Which of 9 crystals of space group R-3m has an effective hole mass of 1.386 mₑ, to within 0.050 mₑ? To answer this, candidates are calculated one after another with r2SCAN in GPAW 26.7.0.

Earlier calculations provide the band gap for every candidate, as given in the following table.

| candidate | band gap (eV) |
|---|---|
| Y4Hf3SnO14 | 4.22 |
| Ti3Cd2O8 | 2.28 |
| CsPt2Te3 | 0.83 |
| Cs4HgP2 | 1.03 |
| Tl2CdSe2O6 | 3.43 |
| NaAsF4 | 4.28 |
| CsPt2Se3 | 1.24 |
| Cs2O | 1.32 |
| CsPt2S3 | 1.46 |

In earlier results for crystals of space group R-3m, the crystals with a larger band gap mostly also have a larger effective hole mass. The search makes use of this.

1. The first candidate is CsPt2Te3, with a calculated effective hole mass of 0.799 mₑ.
2. The value is below the target. A larger band gap is therefore sought, and CsPt2S3 (1.46 eV) is calculated next, giving 1.357 mₑ.

Accordingly, this is the crystal sought, and the search is concluded.